### Screening crystals of space group Pm for a target band gap

The task is to find a crystal with a band gap of 1.2 eV among 17 crystals of space group Pm. A result within 0.2 eV counts. We run r2SCANh in VASP, one candidate at a time. A note on structures. These were relaxed with PBEsol before the calculations here.

We already know the mean atomic mass for every candidate. Here it is:

| candidate | mean atomic mass (u) |
|---|---|
| Ge2SeSO6 | 35.23 |
| ScAlGa2N4 | 33.43 |
| ScAlGaInN4 | 39.06 |
| Pb2SeSO6 | 62.14 |
| Mg3Zn4CdO8 | 35.93 |
| NbVO5 | 31.98 |
| ZrTi2Pb3O9 | 63.50 |
| ScAlIn2N4 | 44.70 |
| Mg5Cd2Hg3TeSeS8 | 70.56 |
| Mg6Cd2Hg2TeSeS8 | 61.74 |
| ScInN2 | 46.95 |
| Mg8Cd2TeSeS8 | 44.12 |
| Ga3AlAs4 | 66.98 |
| SbAs3 | 86.63 |
| BaSrTi2O6 | 41.67 |
| Sr2SeSO6 | 38.23 |
| SiGe6Sn | 72.82 |

For crystals of space group Pm, past results show a trend. When the mean atomic mass is higher, the band gap is mostly smaller. We let this guide the search.

The first candidate is NbVO5. Its band gap comes out at 2.0 eV.

Since the value exceeds the target, the next candidate should have a higher mean atomic mass. This is BaSrTi2O6, at 41.67 u, which yields 3.2 eV.

With BaSrTi2O6, we got further from the target, not closer. The rule of thumb failed here. Other factors matter besides the mean atomic mass. The search continues. Since the value exceeds the target, the next candidate should have a higher mean atomic mass. This is Ga3AlAs4, at 66.98 u, which yields 1.6 eV.

A linear estimate from the last two results points to a mean atomic mass near 73.31 u. The closest remaining candidate is SiGe6Sn, with 72.82 u. Its result is 0.2 eV.

A linear estimate gives a mean atomic mass of about 68.65 u. We choose Mg5Cd2Hg3TeSeS8, whose mean atomic mass of 70.56 u is the closest remaining. The calculation gives 1.3 eV.

This crystal is the one we were looking for.